**Finding the biaxial strain in the (0001) plane that gives Ba3Sc2HfO9 (P-3m1) a chosen density**

The task is to find the biaxial strain in the (0001) plane at which Ba3Sc2HfO9 (P-3m1) has a density of 6.171 g/cm³. A result within 0.007 g/cm³ counts. We use SevenNet-0 in SevenNet 0.13.0. Our choice is limited to -1, -0.5, 0, +0.5 and +1 %. Any other setting is outside what we can compute.

We begin with a run at 0 %. It returns 6.102 g/cm³. Physics tells us that stretching a crystal usually lowers its density. The value is too low, so we step to -0.5 %. The result is 6.136 g/cm³. A linear estimate gives about -1.01 %. We pick -1 %, the closest available setting. The run gives 6.170 g/cm³. That meets the tolerance. No further runs are needed.